The biaxial strain in its plane that gives InI (single layer) a chosen electron affinity

Task: find the biaxial strain in its plane at which the electron affinity of InI (single layer) reaches 2.866 eV, within 0.008 eV. Calculations with PBEsol in VASP 6.6.1 answer this. At -1.6, -0.8, 0, +0.8 and +1.6 % a run is possible, and at no other setting.

Starting at 0 % yields 2.803 eV.

The value falls short of the target. To find the direction, a second run is made at −0.8 %. Result: 2.761 eV.

The result drifted from the target. Reversing to +0.8 % gives 2.840 eV.

A straight line through the last two runs reaches the target near +1.33 %. The nearest available setting is +1.6 %, which gives 2.870 eV.

Here the search ends, since the result is within the tolerance.

The table gives every run, in order of execution.

| strain (%) | electron affinity (eV) |
|---|---|
| 0 | 2.803 |
| −0.8 | 2.761 |
| 0.8 | 2.840 |
| 1.6 | 2.870 |